# Screening crystals that contain potassium by transverse speed of sound

The search is for a crystal among 10 crystals that contain potassium whose transverse speed of sound is 1.95 km/s, within 0.03 km/s. Candidates are calculated one at a time with PET-OMAD-S in UPET. The volume per atom of every candidate is known from previous calculations and is collected in the following table.

```
candidate         structure  volume per atom (Å³)
KSn2AsBr2             P-6m2                 29.91
K4Cl3F                Pm-3m                 28.21
K2As4S7                C2/c                 24.39
KTaO3      cubic perovskite                 12.66
K5Br2Cl3               R-3m                 32.23
K4Mg4SbP3              I4mm                 26.30
K2HF                 P4/mmm                 19.91
KYTe2                  R-3m                 34.17
KLi2Sb              Heusler                 22.46
KZnSb              P6_3/mmc                 30.43
```

Since earlier results for crystals that contain potassium mostly pair a larger volume per atom with a lower transverse speed of sound, the candidates are chosen accordingly.

The calculation for the first candidate, KTaO3, yields 4.13 km/s. This is too high, so a crystal with a larger volume per atom comes next: K5Br2Cl3, with a volume per atom of 32.23 Å³. It gives 1.93 km/s. It is thus the crystal that was looked for.